Search over biaxial strain in the (0001) plane for the mean nearest-neighbour distance of Si3Ge (R3m)

Target: a mean nearest-neighbour distance of 2.375 Å for Si3Ge (R3m), within 0.001 Å. Setting varied: biaxial strain in the (0001) plane. Method: PBEsol in VASP 6.6.1. Values are available at -1.5, -0.75, 0, +0.75 and +1.5 %. Other settings have no entries.

Run 1 is at 0 %. The result is 2.363 Å.

Because stretching a crystal usually moves its atoms apart, a value that is too low calls for a move to +1.5 %. The run with +1.5 % gives 2.375 Å.

That is within the tolerance. In total the search took two runs.